Screening crystals that contain zinc for a chosen value of the elastic constant C11

Among 13 crystals that contain zinc, the aim is to find one with an elastic constant C11 of 297 GPa, within 9 GPa, calculating one candidate at a time with SevenNet-l3i5 in SevenNet 0.13.0.

Earlier calculations give the mean nearest-neighbour distance of each candidate, as listed below.

| candidate | structure | mean nearest-neighbour distance (Å) |
|---|---|---|
| MgZnAgSi | F-43m | 2.8005 |
| ZnSiN2 | P3m1 | 1.7913 |
| ZnGaInTe4 | I-4 | 2.7070 |
| LaZn2Al2 | P-3m1 | 2.6496 |
| ZnGa4CdO8 | F-43m | 2.0308 |
| ZnCr4SiC2 | P-6m2 | 2.1249 |
| MgZn2CdSe4 | P3m1 | 2.5313 |
| VZn3 | Cu3Au type | 2.7100 |
| MgZn4S5 | R3m | 2.3659 |
| ZnO | rock salt | 2.1690 |
| ZnCu2O3 | P-3m1 | 2.1299 |
| Zn2PCl | P-6m2 | 2.4541 |
| Mg5Zn2O7 | I4/mmm | 2.1330 |

Earlier results for crystals that contain zinc show that those with a larger mean nearest-neighbour distance mostly have a lower elastic constant C11. This guides the choice among the candidates.

For ZnCu2O3, the first candidate, the elastic constant C11 comes out as 225 GPa. The result is too low, so the next candidate should have a smaller mean nearest-neighbour distance: ZnSiN2, at 1.7913 Å, which gives 296 GPa. Here the tolerance is met, and this crystal is the one that was looked for.